Volume per atom of HfN (NiAs type) as a function of biaxial strain in the (0001) plane

The biaxial strain in the (0001) plane giving HfN (NiAs type) a volume per atom of 11.553 Å³ (within 0.020 Å³) is sought. Each run uses PBEsol in Quantum ESPRESSO. Runs are available only at -1, -0.5, 0, +0.5 and +1 %.

The first calculation, at 0 %, gives 11.384 Å³.
+1 % was chosen next because stretching a crystal usually gives it more volume and the value so far is too low. It gives 11.564 Å³.
That meets the tolerance. No further runs needed.
By interpolation, 11.553 Å³ falls at roughly +0.939 %.